Runs at different values of the biaxial strain in the (001) plane were performed with PBEsol in VASP in order to bring the strain normal to the plane of Ba2ZrTiO6 (P4/mmm) to -0.683 %, within 0.100 %. Runs can be carried out at -2.4, -1.2, +1.2 and +2.4 % and at no other settings.

The search is started at -1.2 %, which yields 0.751 %. It is known that a crystal that is stretched in a plane usually gets thinner across it. With the value so far too high, +1.2 % was therefore calculated next, giving -0.698 %. This result meets the target within the tolerance. The search was accordingly concluded, two runs having been made in all.